Target: a formation energy of 0.011 eV/atom within 0.020 eV/atom for In5Ni6Cu (Pmm2). Variable: share of In replaced by Au. Calculations: PBEsol, VASP 6.6.1. Given: calculations can be carried out at 0, 40, 60, 80 and 100 % and at no intermediate or further setting.

At 0 %, the first run gives −0.142 eV/atom.

Since the first run already sat at an end of the range and came out too low, every remaining candidate lies on one side of it. Next: 60 %. Result: 0.057 eV/atom.

The linear estimate is about 46 %, and the nearest setting available is 40 %. It gives 0.009 eV/atom.

The target is 0.011 eV/atom, and this result is within the tolerance. Total: three runs.